### Screening crystals that contain germanium for a target band gap

We looked for a crystal with a band gap of 1.45 eV, give or take 0.10 eV, among 10 crystals that contain germanium. Candidates were calculated one by one with WC in PySCF 2.15.1. Before these calculations, all structures had been relaxed with PBEsol.

For each candidate, the mean atomic mass is already available:

```
candidate          mean atomic mass (u)
Si3Ge5Sn2 (R3m)                   68.48
Pd4SiGe (P-6)                     87.73
Ta2Ge (CdI2 type)                144.84
GeO2 (rutile)                     34.88
Si2GeC (Pm)                       35.20
GeO2 (P3_221)                     34.88
SrGaGeH (P3m1)                    57.75
ZnGeCS (P3m1)                     45.52
GeSn3Se4 (R3m)                    93.08
SiGeO4 (C222_1)                   27.45
```

Among crystals that contain germanium, a higher mean atomic mass has mostly gone with a smaller band gap in earlier results, and the search uses that as a guide.

Starting with SiGeO4, we get 4.20 eV. The result is above the target, so the next candidate should have a higher mean atomic mass. GeSn3Se4, with 93.08 u, comes out at 0.00 eV. A straight line through the last two results puts the target at a mean atomic mass of about 70.42 u. Of the crystals left, Si3Ge5Sn2 comes nearest (68.48 u) and gives 0.00 eV. Since that is too low, we pick GeO2 (rutile), whose mean atomic mass is lower at 34.88 u. Its result is 1.46 eV. This crystal is the one we were after, and the search ends.